The question is at which share of Cl replaced by F the volume per atom of KCl (rock salt) reaches 30.345 Å³, within 0.600 Å³. Calculations with PBEsol in Quantum ESPRESSO answer it. The set of accessible settings is limited to 0, 25, 50, 75 and 100 %.

The first setting is 50 %. It yields 25.416 Å³. The result lies below the target. The direction of change is not yet known. A second run follows at 75 %. It gives 22.328 Å³.

A straight line through the last two runs reaches the target at about 10 %. The nearest available setting is 0 %. It gives 30.134 Å³. The target of 30.345 Å³ is met within the tolerance. The search stops here.